Matching a target density within a set of crystals that contain tantalum

Which of 10 crystals that contain tantalum has a density of 4.1 g/cm³ (tolerance 0.4 g/cm³)? Candidates are evaluated sequentially with PBE in VASP.

For guidance, the already known mean atomic mass of the candidates is tabulated below.

```
candidate,structure,mean atomic mass (u)
Sc2TaNbO8,Cmmm,40.98
TaMo3N4,R-3m,65.60
Li16Ta2N8O,R-3,22.26
Ta3Mo,Fm-3m,159.70
TiTa3P4,Pm-3m,89.33
Ta2Ga3Ag3,P-4m2,111.83
Ba2TaPO6,P4/mmm,58.26
HfTaC2,R-3m,95.87
TaGe,NiAs type,126.79
Na4TaO4,I4/m,37.43
```

For crystals that contain tantalum, a higher density is mostly found together with a higher mean atomic mass, according to earlier results. Candidates are chosen accordingly.

1. The first candidate, Ba2TaPO6, gives a density of 7.0 g/cm³.
2. The next candidate, Li16Ta2N8O, has a lower mean atomic mass of 22.26 u, chosen because the last result was too high. Its result is 3.8 g/cm³.

As this result lies within tolerance of the target value, this crystal is the one sought.